# How the share of Hg replaced by Be can be chosen to give HgTe (zinc blende) a set band gap

For HgTe (zinc blende), we look for the share of Hg replaced by Be that brings the band gap to 0.16 eV, allowing a deviation of 0.06 eV, and we do so by running PBEsol calculations in VASP 6.6.1. We should keep in mind that runs are possible only at 0, 25, 75 and 100 %.

The first run, at 100 %, gives 1.83 eV. The first run was made at one end of the range of settings, and its value came out too high. Only settings on one side of it are left to try, so we turn next to 25 %, which gives 0.16 eV. This meets the target of 0.16 eV within the tolerance, which brings the search to an end.